To find which of 8 crystals that contain caesium has a band gap of 6.436 eV within 0.200 eV, I calculated the candidates one by one with HSE06@PBE in GPAW. The structures used here are those obtained from an earlier relaxation with PBE.

Each candidate's mean atomic mass is known in advance, as shown in the table below.

```
candidate   structure  mean atomic mass (u)
CsRbMg2Cl6      P-6m2                 47.97
CsAg3O2         P-3m1                 81.42
Cs2InAuBr6     Pmn2_1                105.70
Cs2RbBiF6       Fm-3m                 67.43
Cs2Mg2BiSb       P4mm                107.53
CsCdBr3      P6_3/mmc                 97.01
CsPbI2Cl       P4/mmm                125.87
CsLi2I3          Immm                 87.92
```

Among crystals that contain caesium, a higher mean atomic mass has mostly gone with a smaller band gap in earlier results, and I chose candidates accordingly.

Starting with CsAg3O2, I obtain 2.548 eV. To raise the result, I turned to CsRbMg2Cl6, which has a lower mean atomic mass of 47.97 u. Its result is 6.320 eV. With this result, the crystal meets the target value 6.436 eV, and no further candidates were needed.